For MgZn3Cd2O6 (Cm), the biaxial strain in the (100) plane is varied until the mean nearest-neighbour distance is 2.013 Å within 0.001 Å. All runs use PBEsol in VASP. The settings open to calculation are 0, +1.2, +2.4 and +3.6 %, and no others.

The first run, at 0 %, gives 2.007 Å. The current value is too low. It is known that stretching a crystal usually moves its atoms apart. The next setting is therefore +1.2 %, giving 2.013 Å. The result is within the tolerance, and the search stops.